To find out which biaxial strain in the (110) plane brought the in-plane stress of ZnS (zinc blende) to -1.49 GPa (within 0.30 GPa), I did a series of calculations in Quantum ESPRESSO with PBEsol. Runs were possible at -2, -1, +1 and +2 % and at no other settings.

I started at +2 %, which gave 2.86 GPa. Since more stretching needs more tensile stress and the current value was too high, the next run went to -1 %. That run gave -1.50 GPa. So the answer was -1 %, where the value came out at -1.50 GPa. In total the search needed two runs. Between the runs, an interpolation put the exact value of -1.49 GPa at around -0.99 %.